**Biaxial strain in the (010) plane required for a given density of TiPtSi (Pnma)**

This section determines, by PET-MAD-S 1.6 calculations in UPET, the biaxial strain in the (010) plane that brings the density of TiPtSi (Pnma) to 10.242 g/cm³ within 0.020 g/cm³. Calculations are available only at the following settings: -2, -1, 0, +1 and +2 %.

At 0 % the calculation yields 10.137 g/cm³. It is known that stretching a crystal usually lowers its density. With the present value too low, the next run uses −2 % and gives 10.359 g/cm³. A straight line through the last two runs reaches the target at about −0.9 %. The nearest available setting is −1 %, which gives 10.242 g/cm³. The deviation from 10.242 g/cm³ is within the tolerance. The search is complete after three runs.